Here we have 11 crystals of three elements, and we want the one whose mean nearest-neighbour distance is 2.248 Å, give or take 0.040 Å. The mean nearest-neighbour distance of each candidate gets calculated with rev-vdW-DF2 in VASP 6.6.1, one after the other. The table gives the mean atomic mass for all the candidates, known beforehand.

```
candidate         mean atomic mass (u)
GaPN2 (P-62m)                     32.2
ZrHf4Se10 (C2/m)                 106.3
B2PN (Cmm2)                       16.7
FeBN2 (P-3m1)                     23.7
HfTiC (R3m)                       79.5
HfSn2S6 (C2/m)                    67.6
Al6Se5S (Cm)                      49.1
ReMo3S8 (Imm2)                    60.9
Pt3SnTe8 (C2/m)                  143.7
HgSnSe2 (R3m)                    119.3
Si3GeC6 (R3m)                     22.9
```

Here is what guides the choice: among crystals of three elements, a higher mean atomic mass mostly goes with a larger mean nearest-neighbour distance, going by earlier results.

1. First up is GaPN2, at 1.749 Å.
2. This undershoots. The search turns to HfTiC, whose mean atomic mass is higher at 79.5 u. The result is 2.169 Å.
3. Below the target. Next is ZrHf4Se10, whose mean atomic mass is higher at 106.3 u, giving 2.674 Å.

So this is where the search ends up after three runs. From the results so far and the rule we used to steer it, the crystal we want should have a mean atomic mass between 79.5 u and 106.3 u, with 2.248 Å as the goal. None of the candidates we haven't tried yet falls inside that range. The closest result was for HfTiC, at 2.169 Å.